**Finding a target Debye temperature among crystals that contain aluminium**

The runs below search 12 crystals that contain aluminium for one whose Debye temperature is 457.25 K, allowing 20.00 K either way. Each run covers one candidate and uses LDA in SIESTA.

Previous calculations provide the volume per atom of each candidate. They are summarised in the table below.

```
candidate   structure  volume per atom (Å³)
Al2Cu2TeS3         C2                19.610
Sr2VAlO6        Fm-3m                10.601
AlIn2As3        I-4m2                25.981
AlB2PN2            Cm                11.956
Al3As2P         I-4m2                21.718
LiAl2AgTe4        I-4                28.999
Al2InAs3        I-4m2                24.104
NaAl2AgSe4        I-4                24.385
GaAlP2          P-4m2                20.035
AlGaPN           Pmm2                14.859
AlIn2N3         I-4m2                13.400
AlIn2P3         I-4m2                23.357
```

Within crystals that contain aluminium, previous results show an opposite trend between the two properties: as the volume per atom increases, the Debye temperature mostly decreases. The next candidate is chosen with this in mind.

The search begins with NaAl2AgSe4, which gives 186.02 K. Too low, so the next choice is AlGaPN, whose volume per atom is smaller (14.859 Å³). The result is 550.46 K. To bring the result down, the search picks a crystal with a larger volume per atom: GaAlP2 (20.035 Å³). It gives 476.59 K. This crystal meets the target of 457.25 K, which ends the search.